Using PBEsol in GPAW 26.7.0, the share of Se replaced by S was adjusted from run to run to bring the maximum atomic spin moment of CrAgTeSe (R3m) to 2.741 μB, within 0.004 μB. The calculations use structures previously relaxed with a different method, LDA. The available settings are limited to 0, 33.3, 66.7 and 100 %.

The search begins at 100 %, which yields 2.652 μB. An undershoot at the very first run, which used the outermost setting, leaves a single direction open. Moving one step in that direction, to 33.3 %, gives 2.702 μB. The change was in the right sense but insufficient, so 0 % is tried, with a result of 2.740 μB. The result at 0 %, 2.740 μB, is within tolerance. In total, three runs were needed.